Target: a pressure of 1.0 GPa for MgO (rock salt), with a tolerance of 0.3 GPa. We vary the biaxial strain in the plane normal to [111] and calculate each case with r2SCAN in the unnamed code. The settings we can actually compute are -2.5, -2.08, -1.67, -1.25, -0.83 and -0.42 %, and no others.

The first calculation is at -1.67 %, and it gives 5.0 GPa.

We are too high at the moment. We know that stretching a crystal lowers the pressure in it. That points to -0.83 %, which gives 2.4 GPa.

A linear estimate through the last two runs points to about -0.38 %. We run the nearest setting, -0.42 %, and obtain 1.2 GPa.

This is close enough to 1.0 GPa, within the tolerance. The search ends after three runs.